GaInBiAs (Pmm2) and the biaxial strain in the (100) plane needed for a target mean nearest-neighbour distance

At which biaxial strain in the (100) plane does the mean nearest-neighbour distance of GaInBiAs (Pmm2) reach 2.6333 Å, within 0.0020 Å? Calculations with PET-MAD-S 1.6 in UPET answer this. We can compute the crystal only at -2.4, -1.2, 0, +1.2 and +2.4 %.

At -2.4 %, the calculation returns 2.5986 Å.

The value so far is too low. Since stretching a crystal usually moves its atoms apart, the next run moves to 0 %, which gives 2.6172 Å.

Fitting a straight line to the last two runs, we expect the target at about +2.1 %. The run at +2.4 %, the nearest setting, returns 2.6345 Å.

That is within the tolerance, so the search stops here.